Our task concerns GaIn3N4 (Pm). We look for the share of N replaced by As at which its volume per atom is 20.5 Å³, within 0.6 Å³. The calculations use PBEsol and run in SIESTA 5.4.2. Only the following settings can be chosen for a run: 0, 25, 50, 87.5 and 100 %.

First we try 87.5 %. We obtain 25.2 Å³.
The result is above the target. We do not yet know the direction to move. We try 50 % and get 20.2 Å³.
That is what we wanted. The target of 20.5 Å³ is reached within the tolerance, and the search ends after two runs.
One last step is an interpolation between the runs. By that estimate, exactly 20.5 Å³ lies at about 52.3 %.